Finding the strain along [001] under uniaxial stress that gives AlAs (zinc blende) the wanted transverse strain

This memo tracks a search on AlAs (zinc blende). The strain along [001] under uniaxial stress is varied until the transverse strain is -0.52 % within 0.05 %. All runs use PBEsol in GPAW 26.7.0. The calculations cover -1.6, -0.8, +0.8 and +1.6 %. No other settings are available.

First run, at -0.8 %: 0.27 %. It is known that a crystal that is stretched in one direction usually shrinks across it. The value is too high, so +0.8 % is the next setting. It gives -0.27 %. By a straight line through the last two results, the target lies at about +1.54 %. Closest setting: +1.6 %. It gives -0.53 %. This is within the tolerance. The search ends after three runs.